We look among 11 crystals of space group P-6m2 for one with a minimum direct gap of 1.75 eV, within 0.08 eV. Each candidate is calculated separately with PBE0@PBE in GPAW. Keep in mind that the geometries come from an r2SCAN relaxation carried out beforehand.

Below is the mean atomic mass of each candidate, known before the search starts.

| candidate | mean atomic mass (u) |
|---|---|
| Lu2BeP2S | 75.49 |
| Mg2ZnO3 | 27.00 |
| RbCa4AsO3 | 40.97 |
| La2HfS2N2 | 78.35 |
| CsCa4AsO3 | 46.24 |
| Y2BeP2S | 46.81 |
| Ba2Li2CS | 55.44 |
| NaCa4AsO3 | 34.02 |
| Ca2ZnO3 | 32.26 |
| Ba2TlPCl2 | 96.82 |
| KCa4AsO3 | 35.81 |

In earlier work on crystals of space group P-6m2, crystals with a higher mean atomic mass mostly had a smaller minimum direct gap. We rely on this trend, within crystals of space group P-6m2, to pick the next candidate.

1. For KCa4AsO3, the first crystal we calculate, the minimum direct gap is 3.00 eV.
2. The value exceeds the target, so Ba2Li2CS, with a higher mean atomic mass of 55.44 u, comes next and gives 1.92 eV.
3. That is too high, so the next candidate has a higher mean atomic mass: La2HfS2N2, with 78.35 u. It gives 1.77 eV.

The search ends here, since this is the crystal we wanted.